# Finding the biaxial strain in the (110) plane that gives NaNbO3 (P4/mbm) a chosen minimum direct gap

Here we search for the biaxial strain in the (110) plane that gives NaNbO3 (P4/mbm) a minimum direct gap of 1.844 eV, to within 0.010 eV. The calculations are done with PBE, using VASP. To answer this, we work with a short list of settings: -1, 0, +1 and +2 %. No other settings can be used for the runs.

To start, we run the calculation at 0 %. It gives 1.924 eV. The value is above the target. With only one result, we do not yet know which direction lowers it, so we try +1 % next and get 1.842 eV. That result lies within the tolerance, and we can stop here. The search took two runs. Interpolation between the calculated points puts the exact value of 1.844 eV at about +0.98 %.